Among 11 crystals of space group R3m, the search is for a crystal with an effective hole mass of 0.7 mₑ, allowing 0.1 mₑ. Each candidate's effective hole mass is computed in turn with PBEsol in VASP. The table below lists the candidates together with their minimum direct gap, as obtained in earlier calculations.

```
candidate,minimum direct gap (eV)
MgZnS2,2.37
Ca2ZrSnO6,3.55
ZrSn2N4,0.98
NbAg3Te3Se,1.49
Be3CdSe3S,2.52
GeSnN2,1.44
Zn3Cd5Se7S,0.53
NaAsNF,2.13
Al4GaAs5,1.22
Ga4AsP3,1.22
AlBSbAs,1.14
```

Earlier results for crystals of space group R3m show that those with a larger minimum direct gap mostly also have a larger effective hole mass, and this guides the choice among the candidates. The first candidate is NaAsNF, whose effective hole mass comes out as 1.3 mₑ. The result exceeds the target, and the search turns to a smaller minimum direct gap. The choice is ZrSn2N4, at 0.98 eV, which yields 1.2 mₑ. Too high, then. Moving to a smaller minimum direct gap leads to Zn3Cd5Se7S (0.53 eV), for which the calculation returns 0.2 mₑ. The search ends without a candidate to propose. Its guiding rule and the values computed so far narrow the minimum direct gap of the desired crystal to the range from 0.53 eV to 0.98 eV, and no candidate left untried falls inside it. Of the crystals examined, Zn3Cd5Se7S came closest, at 0.2 mₑ.